The task is to find the share of Al replaced by In at which AlSb (zinc blende) has a density of 4.41 g/cm³, within 0.09 g/cm³, using PET-OMAD-S in UPET. Calculations are available only at the following settings: 0, 25, 50, 75 and 100 %.

At 100 %, the first run yields 5.68 g/cm³.
A value that is too high at an extreme setting leaves one direction open. The search moves to 50 %, which gives 5.04 g/cm³.
A straight line through the last two runs reaches the target at about 1 %. The nearest available setting, 0 %, gives 4.24 g/cm³.
The runs at 0 % and 50 % lie on either side of the target. At 25 %, in between, the value is 4.67 g/cm³.
The target of 4.41 g/cm³ falls between the results for 0 % and 25 %, which are neighbours among the available settings. Neither result is within the tolerance, so the search ends without a match. The nearest value, 4.24 g/cm³, comes from 0 %, and linear interpolation places the target at about 10 %.